## Dependence of the mean nearest-neighbour distance of AlPbS2F (P4/mmm) on shear strain between [001] and [100]

For AlPbS2F (P4/mmm), the shear strain between [001] and [100] was sought at which the mean nearest-neighbour distance equalled 2.310 Å to within 0.001 Å. The mean nearest-neighbour distance was calculated with PBEsol using Quantum ESPRESSO. The calculations were restricted to 0, +2.25, +4.5 and +6.75 %, and no other settings were available.

The initial setting was 0 %, for which 2.316 Å was obtained.
Because the opening run sat at an extreme of the range and its result exceeded the target, the search continued from the one side left open. Setting +2.25 % was tried next and yielded 2.310 Å.
The value was within the tolerance, so the search concluded after two runs.